# Dependence of the transverse strain of NiAg (P4/mmm) on the strain along [001] under uniaxial stress

Calculations with PBEsol, performed in VASP 6.6.1, are used to find the strain along [001] under uniaxial stress at which NiAg (P4/mmm) has a transverse strain of −0.89 %, allowing a deviation of 0.10 %. Calculations are available only at the settings -2.4, -1.2, +1.2 and +2.4 %.

The search begins at −2.4 %, where the result is 1.05 %. At this stage the value was too high. It is known that a crystal that is stretched in one direction usually shrinks across it. The search therefore turned to −1.2 %, and the result was 0.51 %. From the last two runs, a linear estimate puts the target at roughly +1.9 %. At +2.4 %, the nearest setting available, the result is −0.94 %. Since this value is within the tolerance of the target value, no further runs are needed.

For reference, the runs described above are given below in the order in which they were made.

| strain (%) | transverse strain (%) |
|---|---|
| −2.4 | 1.05 |
| −1.2 | 0.51 |
| 2.4 | −0.94 |